For ZnS (P6_3mc), which biaxial strain in the (11-20) plane brings the mean nearest-neighbour distance to 2.329 Å, within 0.001 Å? Each trial is a PBEsol calculation in GPAW. The available settings are -0.8, 0, +0.8 and +1.6 %. There are no runs at any other setting.

We start at 0 %. That gives 2.318 Å.

Current value: too low. The physics says that stretching a crystal usually moves its atoms apart, so the next setting is +1.6 %, and it yields 2.329 Å. Inside the tolerance. The search finishes after two runs.